Goal: find the pressure that gives Ta2NbAsO10 (Pm) a lattice parameter b of 3.7560 Å, to within 0.0070 Å. Method: MACE-MPA-0 in MACE. The available settings are 0, 5, 10, 15 and 20 GPa. No other values can be run.

The search begins at 0 GPa, where the value is 3.8397 Å. The current result is too high. We know that pressure usually shortens the lattice parameters. So we move to 10 GPa. The result there is 3.7578 Å. The tolerance is met, and no further run is needed.